### Selecting from crystals of space group P-62c by volume per atom

This section identifies which of 12 crystals of space group P-62c has a volume per atom of 9.5 Å³, within 0.5 Å³. We calculated candidates one by one with r2SCAN in the unnamed plane-wave code.

The table lists the mean atomic mass of each candidate, which was already known.

| candidate | mean atomic mass (u) |
|---|---|
| Mo3As2P | 78.1 |
| Ta2NbN3 | 82.8 |
| Ta2NbP3 | 91.3 |
| BaScBO3F2 | 34.9 |
| Mo3AsP2 | 70.8 |
| HfTi2Te3 | 109.5 |
| CaBe3O4 | 16.4 |
| Ta2NbC3 | 81.8 |
| BaGaBO3F2 | 38.0 |
| BaAlBO3F2 | 32.6 |
| SrBe3O4 | 22.3 |
| BaSrH3Se6N | 59.7 |

For crystals of space group P-62c, earlier results show that the volume per atom is mostly larger where the mean atomic mass is higher. The search made use of this. The first candidate is BaGaBO3F2. Its volume per atom is 12.4 Å³. To lower the result, we chose CaBe3O4, whose mean atomic mass is lower (16.4 u). This gives 9.7 Å³. This crystal meets the target of 9.5 Å³, and the search ends.